## Target product of resistivity and mean free path for AlCo (CsCl type): search over pressure

For AlCo (CsCl type), the pressure giving a product of resistivity and mean free path of 17.28 ×10⁻¹⁶ Ω m² within 0.01 ×10⁻¹⁶ Ω m² is located by calculations with PW91 in FLEUR MaX-R8.1. The crystal structures had been relaxed beforehand with PBE. Calculations are available only at the following settings: 0, 1.5, 3 and 6 GPa.

Run 1 is made at 6 GPa and gives 17.17 ×10⁻¹⁶ Ω m².

The first run used the extreme setting at one end of the available range, and its value was already too low. Only settings on one side of it could therefore raise the value, and the next run used 1.5 GPa, which gave 17.28 ×10⁻¹⁶ Ω m². This is within the tolerance, and the search was stopped after two runs.